**Screening crystals of space group C2 that contain silicon for a target mean nearest-neighbour distance**

Calculations with r2SCAN in VASP 6.6.1 are used to identify which of 9 crystals of space group C2 that contain silicon has a mean nearest-neighbour distance of 2.532 Å, within 0.020 Å. The candidates are treated one at a time. Prior to the search, the mean atomic mass of each candidate is known. These values are given below.

| candidate | mean atomic mass (u) |
|---|---|
| Hf2SiGe3 | 100.49 |
| ZrTi2TaSi6Ge2 | 56.81 |
| ZrTi2NbSi6Ge2 | 49.47 |
| ZrTiSi3Ge | 49.33 |
| Si5Ge7 | 54.07 |
| CaAgAuSiS4 | 62.66 |
| HfTiSi2Ge2 | 71.30 |
| Zr2Si3Ge | 56.56 |
| Si11C | 26.75 |

Earlier results for crystals of space group C2 that contain silicon show that those with a higher mean atomic mass mostly have a larger mean nearest-neighbour distance. This guides the choice of candidates.

The first candidate is Zr2Si3Ge, whose mean nearest-neighbour distance comes out as 2.673 Å. As the value exceeds the target, the next candidate is chosen with a lower mean atomic mass. This is ZrTiSi3Ge (49.33 u), which yields 2.618 Å. Since the value is too high, a candidate with a lower mean atomic mass follows, namely Si11C with 26.75 u. The calculation gives 2.168 Å. After three runs, no crystal satisfying the criterion has been found. The results obtained and the rule that directed the search indicate a mean atomic mass in the range from 26.75 u to 49.33 u for the wanted crystal. No candidate that has not yet been tried lies in this range. The nearest value recorded is 2.618 Å, for ZrTiSi3Ge.